# Tuning the mean nearest-neighbour distance of Si5Ge3 (P-43m) through the strain along [110] under uniaxial stress

The aim of this part of the work was to locate the strain along [110] under uniaxial stress for which the mean nearest-neighbour distance of Si5Ge3 (P-43m) equals 2.3749 Å within a tolerance of 0.0006 Å. The calculations were carried out with Tersoff in LAMMPS. Since runs are possible only at -2.25, -1.5, -0.75 and 0 %, the answer is restricted to these values.

An initial calculation at -1.5 % yields 2.3666 Å. It is known that stretching a crystal usually moves its atoms apart. As the current result was too low, this pointed to 0 % as the next setting, and the run there gave 2.3750 Å. This is close enough to the target of 2.3749 Å to fall within the tolerance, which ended the search.